Which of 10 crystals that contain zinc has a bulk modulus of 119.60 GPa, within 4.00 GPa? The bulk modulus is calculated for one candidate at a time, with WC in SIESTA.

For each candidate, the formation energy is already known from earlier calculations. The values are:

```
candidate	formation energy (eV/atom)
Mg2ZnCdSe4 (P-42m)	-0.919
K2ZnCdBi2 (P-6m2)	-0.228
ZnSiTe3 (R3c)	0.024
MnZn3 (Cu3Au type)	-0.048
Zn3PbTe4 (P-43m)	-0.153
MgZnO2 (Pmc2_1)	-2.231
Zn6Te3Se2S (P31m)	-0.448
ZnSnSb2 (I-42d)	0.061
ZnO (zinc blende)	-1.553
Mg3ZnO4 (R-3m)	-2.634
```

Known trend for crystals that contain zinc: as formation energy rises, bulk modulus mostly falls. The choice of candidates follows this.

The first candidate is MnZn3. Its bulk modulus comes out as 129.87 GPa. The value is too high, so the search moves to a higher formation energy. ZnSnSb2 has 0.061 eV/atom, and its result is 48.00 GPa. Too low. So the next pick has a lower formation energy. ZnSiTe3, with 0.024 eV/atom, gives 62.06 GPa. No crystal found. Expected formation energy: between -0.048 eV/atom and 0.024 eV/atom, going by the results and the rule used to guide the search. No candidate left to try lies in that interval. Best result was MnZn3, with 129.87 GPa.